The task here is to find the biaxial strain in the (0001) plane at which the mean nearest-neighbour distance of TaVSiC (R3m) comes to 2.241 Å, within 0.001 Å. We answer it by calculation with MACE-MPA-0 in MACE 0.3.16. Only a discrete set of settings can be examined here, namely 0, +0.75, +1.5 and +2.25 %.

Starting at 0 %, we find 2.223 Å.

The value so far is too low. Since stretching a crystal usually moves its atoms apart, the next setting lies on the side that corrects this, and it is +1.5 %. It gives 2.235 Å.

Drawing a straight line through the last two results, we expect the target at about +2.25 %. The closest setting we can use is +2.25 %. It gives 2.241 Å.

That is within the tolerance, and the search stops here.